I looked for a crystal among 11 crystals of space group P4_2/mnm whose longitudinal speed of sound is 9.3 km/s, allowing 0.2 km/s either way, using PET-OMat-S in UPET on one candidate at a time. The candidates and their mean atomic masses, which are already known:

| candidate | mean atomic mass (u) |
|---|---|
| SiO2 | 20.03 |
| MnF2 | 30.98 |
| NiF2 | 32.23 |
| Ta2PdO6 | 62.70 |
| TiNi4As2 | 61.78 |
| Ta2ZnO6 | 58.14 |
| TiO2 | 26.62 |
| Tl3Ru | 178.55 |
| HfNb2O6 | 51.14 |
| ZnSe | 72.18 |
| Ta2PtO6 | 72.55 |

Earlier results for crystals of space group P4_2/mnm show that those with a higher mean atomic mass mostly have a lower longitudinal speed of sound. I use this to guide the choice. I start with MnF2, which gives 5.7 km/s. The result is too low. Next is SiO2, whose mean atomic mass is lower at 20.03 u, and it gives 11.2 km/s. The last two results define a straight line that reaches the target at a mean atomic mass of about 23.81 u. Of the candidates not yet calculated, TiO2 (26.62 u) is closest, and its result is 9.3 km/s. This is the crystal I was looking for.